## Value of thickness of a film with (11-20) faces giving a required density of states near the Fermi level for MoC (WC type)

At which thickness of a film with (11-20) faces does the density of states near the Fermi level of MoC (WC type) reach 0.475 states/eV per atom, within 0.009 states/eV per atom? Calculations with PBEsol in VASP 6.6.1 answer this. No settings other than 4.3, 5.8, 7.2 and 8.7 Å are available for runs.

A first run at 8.7 Å yields 0.446 states/eV per atom.

Run one, at the limit of the range, gave too low a value, which leaves the settings on one side. Of these, 7.2 Å is next and yields 0.471 states/eV per atom. The result is within the tolerance, and the search stops.